**Search over pressure for a specified minimum direct gap of SiGe (zinc blende)**

For SiGe (zinc blende), the pressure is sought at which the minimum direct gap equals 2.667 eV to within 0.030 eV. The minimum direct gap is calculated with r2SCAN using VASP 6.6.1. The accessible settings are limited to 0, 1.5, 3, 4.5 and 6 GPa, and the answer is therefore confined to these values.

The series began at 3 GPa, with a result of 2.503 eV. As the value is too low and the direction is not yet known, a second point was calculated at 6 GPa. The result was 2.746 eV. A linear estimate from the last two results places the target near 5.0 GPa. The run at 4.5 GPa, the closest setting available, gave 2.671 eV. This result falls within the accepted tolerance around the target of 2.667 eV. No further setting was tested.